Among 10 crystals of space group R-3m, we want one whose elastic constant C44 comes to 31.22 GPa, within 7.00 GPa. Calculations run one candidate at a time with PET-OMAD-S in UPET.

For each candidate, the volume per atom from earlier calculations is as follows.

| candidate | volume per atom (Å³) |
|---|---|
| Nb2V2WC5 | 10.0 |
| HfVN2 | 10.0 |
| YTlTe2 | 32.9 |
| Ca4Li2PbBi | 27.8 |
| K4BeP2 | 31.3 |
| NbMo3 | 15.8 |
| HgPbTe2 | 30.0 |
| RbKH2 | 24.2 |
| KYS2 | 25.0 |
| NaScO2 | 11.6 |

Earlier results for crystals of space group R-3m show that those with a larger volume per atom mostly have a lower elastic constant C44, which helps choose where to look next.

To start, we calculate Ca4Li2PbBi and get 15.65 GPa. Too low a value calls for a smaller volume per atom. The candidate KYS2, with 25.0 Å³, is calculated next and gives 27.23 GPa. With that, the crystal we were after is found, after two runs.